Here is how I found the share of Ir replaced by Cu at which Ir (fcc) has a density of 9.086 g/cm³, to within 0.700 g/cm³. All runs were done with PW91 in SIESTA 5.4.2. Runs are possible only at 0, 25, 50, 75 and 100 %, so that is the set of settings to choose from.

At 0 %, the first calculation came out at 22.050 g/cm³. Because the run at the end of the range already gave too high a value, the remaining candidates all lay on one side of it. Of those, 25 % was next, and it gave 18.922 g/cm³. That step went the right way but not far enough, so I went further on to 50 %, which gave 15.823 g/cm³. Since the last step helped but did not go far enough, I pushed on to 75 %, where the result was 12.603 g/cm³. The value moved toward the target without reaching it, so the next run was at 100 %, further in the same direction, and came out at 8.919 g/cm³. Since this lies within the tolerance, the search was complete after five runs. Interpolating between the runs, exactly 9.086 g/cm³ would be reached at about 98.9 %.